## Biaxial strain in the (001) plane as a control on the minimum optical phonon frequency of HfSiO4 (F-43m)

The task: find the biaxial strain in the (001) plane at which HfSiO4 (F-43m) has a minimum optical phonon frequency of 76.69 cm⁻¹, within 3.00 cm⁻¹. We calculate with PBE in VASP. We treat the settings as a discrete list: -1, 0, +1 and +2 %. A run at any value outside this list is not possible.

We start with 0 % and obtain 51.93 cm⁻¹.

The result is below the target. To find the direction, we run at +2 % as well, and obtain 74.60 cm⁻¹. The result matches 76.69 cm⁻¹ within the tolerance, which ends the search.